The biaxial strain in the (0001) plane is sought at which the volume per atom of Cd2SeS (P-6m2) comes to 23.22 Å³, within 0.05 Å³. The volume per atom is calculated with SevenNet-0 in SevenNet 0.13.0. The admissible settings are -1.2, 0, +1.2 and +2.4 %, and no others.

Starting at 0 %: 22.59 Å³.
The value is too low. Given that stretching a crystal usually gives it more volume, the appropriate next setting is +2.4 %. The run with +2.4 % gives 23.23 Å³.
This is within the tolerance, and the search ends.